The aim is to find, among 11 crystals that contain zinc, a crystal whose formation energy is -1.8449 eV/atom to within 0.0600 eV/atom. Candidates are calculated one after another using PBEsol in Quantum ESPRESSO 7.5.

Known values of mean atomic mass for the candidates are listed in the following table.

| candidate | structure | mean atomic mass (u) |
|---|---|---|
| Zn4PbSeS4 | R3m | 68 |
| Cs2ZnSnI6 | P4/m | 121 |
| ZnCd2Te3 | Pm | 112 |
| ZnAl2Se4 | spinel | 62 |
| MgZnAl4O8 | F-43m | 23 |
| ZnAu2GeS4 | I-42m | 83 |
| MgZn2Se2S | I-4m2 | 58 |
| Zn3CdO4 | Cm | 47 |
| ZnAu2SnTe4 | I-42m | 136 |
| MnZnCd2O4 | P3m1 | 51 |
| Mg3Zn4CdO8 | Pm | 36 |

Among crystals that contain zinc, a higher mean atomic mass has in earlier results mostly gone together with a higher formation energy. The search makes use of this tendency.

The first result, for MnZnCd2O4, is -1.1523 eV/atom.

Since the value exceeds the target, the next candidate has a lower mean atomic mass. This is MgZnAl4O8 (23 u), which yields -2.8798 eV/atom.

The straight line through the two most recent results reaches the target near a mean atomic mass of 40 u. Mg3Zn4CdO8, with 36 u, is the closest candidate left. Its result is -1.8352 eV/atom.

This crystal therefore meets the requirement, and the search concludes after three runs.